### Which of the crystals that contain iridium has the wanted maximum zone-centre phonon frequency without LO shift

Which of 8 crystals that contain iridium has a maximum zone-centre phonon frequency without LO shift of 249 cm⁻¹, within 9 cm⁻¹? The maximum zone-centre phonon frequency without LO shift is calculated for one candidate at a time with PET-MAD-S 1.6 in UPET 0.3.1.

The table lists the mean nearest-neighbour distance of each candidate, taken from earlier calculations.

```
candidate           mean nearest-neighbour distance (Å)
HfIr3 (Cu3Au type)                               2.7897
TiAlIrW (F-43m)                                  2.6835
Ti6AuIr (Pm-3)                                   2.5599
IrW (P4/mmm)                                     2.7552
Al12CuAgIr2 (P3m1)                               2.5359
MgZrTlIr (F-43m)                                 2.8888
PtRhIr2 (P4mm)                                   2.6994
AlPt2Ir2As (P4mm)                                2.3927
```

Earlier results for crystals that contain iridium show that a larger mean nearest-neighbour distance mostly goes with a lower maximum zone-centre phonon frequency without LO shift. This guides the choice of candidates.

The first candidate is AlPt2Ir2As. Its maximum zone-centre phonon frequency without LO shift comes out at 459 cm⁻¹.

Above the target. The search turns to PtRhIr2, whose mean nearest-neighbour distance is 2.6994 Å, a larger value. Its result is 212 cm⁻¹.

By a straight line through the last two results, the target lies at a mean nearest-neighbour distance of about 2.6535 Å. Among those not yet calculated, TiAlIrW is closest, with 2.6835 Å. Its result is 304 cm⁻¹.

Search closed without a match after three runs. The results so far and the search rule put the wanted mean nearest-neighbour distance between 2.6835 Å and 2.6994 Å. No untried candidate has a mean nearest-neighbour distance in that interval. The closest result was that of PtRhIr2, at 212 cm⁻¹.